This search determined the biaxial strain in the (0001) plane at which the mean nearest-neighbour distance of ZrHfTi2S8 (P3m1) equalled 2.508 Å within 0.002 Å, using PBE+D3(BJ) in GPAW 26.7.0. At no setting other than 0, +1.5, +3 and +4.5 % was a run possible.

The first run, at 0 %, gave 2.484 Å.

+3 % was tried next and gave 2.507 Å. It had been chosen because the value was too low and because stretching a crystal usually moves its atoms apart. This met the tolerance, and the search stopped after two runs.